**Rb (bcc): the biaxial strain in the (111) plane required for a specified volume per atom**

Calculations with MACE-MPA-0 in MACE 0.3.16 were used to establish the biaxial strain in the (111) plane at which Rb (bcc) attained a volume per atom of 88.96 Å³, with a tolerance of 0.08 Å³. The grid of settings comprised 0, +0.8, +1.6 and +2.4 % only.

The initial setting was 0 %, giving 88.41 Å³.

The run so far had given a value that was too low. The next setting, +1.6 %, was taken on the side indicated because stretching a crystal usually gives it more volume. It yielded 89.50 Å³.

According to a linear estimate based on the last two runs, the target lay at about +0.81 %. The next run was therefore made at +0.8 %, giving 88.95 Å³.

The value was within the tolerance, and the search was complete after three runs.

For reference, the runs were collected in the table below, arranged in the sequence in which they were made.

| strain (%) | volume per atom (Å³) |
|---|---|
| 0 | 88.41 |
| 1.6 | 89.50 |
| 0.8 | 88.95 |